## The density of Ga2In2Se3S (P3m1) as a function of the biaxial strain in the (0001) plane

To find out at which biaxial strain in the (0001) plane the density of Ga2In2Se3S (P3m1) equals 4.94 g/cm³ to within 0.02 g/cm³, a series of PBE+D3(BJ) calculations was run in VASP. Only the settings -2.4, -1.2, 0, +1.2 and +2.4 % were available for the runs.

Starting at +2.4 %, the calculation returns 4.91 g/cm³. It is known that stretching a crystal usually lowers its density. As the current value was too low, this pointed towards 0 %, and that run returned 5.07 g/cm³. As the target is somewhere between the results at 0 % and +2.4 %, a run at +1.2 %, between the two, was made next, and the result is 4.99 g/cm³. Neither +1.2 % nor +2.4 % meets the tolerance, although the target of 4.94 g/cm³ lies between their results and the two settings are neighbours. The closest result is 4.91 g/cm³, from +2.4 %. Drawing a straight line between both results gives about +1.9 % for the target.

To give a complete picture, the runs are set out below in the same order in which they were made.

| strain (%) | density (g/cm³) |
|---|---|
| 2.4 | 4.91 |
| 0 | 5.07 |
| 1.2 | 4.99 |